Target for LaPd2As2 (I4/mmm): a density of 8.92 g/cm³, within 0.01 g/cm³. I vary the biaxial strain in the (001) plane and calculate each setting with LDA in the unnamed plane-wave code. My calculations are restricted to -2, -1, 0, +1 and +2 %, so the answer has to come from those runs.

The first setting I try is 0 %. Result: 8.98 g/cm³.

Stretching a crystal usually lowers its density. With the current value too high, that points me to +1 %, and the run there gives 8.91 g/cm³.

That is within the tolerance, so I stop here after two runs.

From interpolation between the runs, 8.92 g/cm³ itself would fall at about +0.86 %.